We seek the biaxial strain in the (0001) plane at which Au3Pt2 (R-3m) has a volume per atom of 16.278 Å³, to within 0.030 Å³, and determine it with PBEsol calculations in the unnamed plane-wave code. Calculations are available only at the following settings: -2, -1, 0, +1 and +2 %.

We begin at 0 % and obtain 16.127 Å³.
The value so far is too low. Since stretching a crystal usually gives it more volume, the next setting lies on the side that corrects this, and it is +1 %. It gives 16.264 Å³.
This lies within the tolerance of the target, so the search ends after two runs.